The mean nearest-neighbour distance of GeSb2Se4 (I-4m2) is to be brought to 2.7191 Å, within 0.0060 Å, by a suitable choice of pressure. The calculations use PBE in VASP. Only the settings 0, 2, 4, 6 and 8 GPa are available for runs.

At 4 GPa, the first run yields 2.7718 Å. It is known that pressure usually brings the atoms closer together. As the value obtained so far is too high, the search moves to 6 GPa, and the result there is 2.7434 Å.

The last two results, joined by a straight line, reach the target at about 7.7 GPa. A run at 8 GPa, the nearest setting, gives 2.7184 Å. This meets the target of 2.7191 Å within the tolerance, and no further runs are needed.